Which of 11 crystals that contain tin has a minimum direct gap of 2.42 eV, within 0.10 eV? The minimum direct gap is calculated with r2SCAN in VASP 6.6.1, one candidate at a time. The crystal structures were relaxed with PBEsol beforehand.

The table lists the known mean atomic mass of every candidate.

| candidate | mean atomic mass (u) |
|---|---|
| GeSnPb2S6 (Amm2) | 79.81 |
| Ge4SnTe4S (R3m) | 95.17 |
| ZrSnPb2O6 (I4/m) | 72.03 |
| Cs2SnPbI6 (P4/m) | 135.31 |
| Zn4SiSnO8 (I-4) | 38.31 |
| Si3SnO8 (R3m) | 27.58 |
| Si3Ge4Sn (Amm2) | 61.69 |
| Cs2Sn2Br3Cl3 (P-4m2) | 84.93 |
| GeSnO4 (F-43m) | 42.56 |
| ZrTiSnPbO6 (Imm2) | 56.10 |
| HfSnO4 (P2_12_12) | 60.20 |

The search is guided by a trend seen in earlier results for crystals that contain tin: where the mean atomic mass is higher, the minimum direct gap is mostly smaller. The search starts with GeSnPb2S6, which gives 1.67 eV. To raise the result, a crystal with a lower mean atomic mass is taken: Si3Ge4Sn (61.69 u). Its result is 0.35 eV. The rule of thumb fails for Si3Ge4Sn, whose result moved away from the target. The mean atomic mass does not settle the matter alone. Since the value lies below the target, Si3SnO8 is chosen next for its lower mean atomic mass of 27.58 u. It yields 3.92 eV. The last two results, joined by a straight line, call for a mean atomic mass near 41.91 u. Among those left, GeSnO4 (42.56 u) is closest. It gives 2.73 eV. This is too high, so the next candidate has a higher mean atomic mass: ZrTiSnPbO6, at 56.10 u. It gives 2.47 eV. The result lies within the tolerance, so this crystal is the one sought. The search took five runs.